## Search for the strain along [001] under uniaxial stress that yields a target band gap in RuAsP (Pmn2_1)

This search addresses the strain along [001] under uniaxial stress at which RuAsP (Pmn2_1) attains a band gap of 0.42 eV (tolerance 0.01 eV), using PySCF 2.15.1 at the PBEsol level. The geometries used here were obtained from an earlier relaxation with PBE. The search was confined to the discrete settings -2.25, -1.5, -0.75 and 0 %.

An initial run at 0 % yields 0.49 eV. The value from the first run at an extreme setting was found to be too high, which left settings on one side only. −0.75 % was taken next and gave 0.48 eV.

The direction is confirmed but the distance is too short, so the next run is placed at −1.5 %. It results in 0.42 eV. The result falls within the tolerance, and the search was terminated at this point.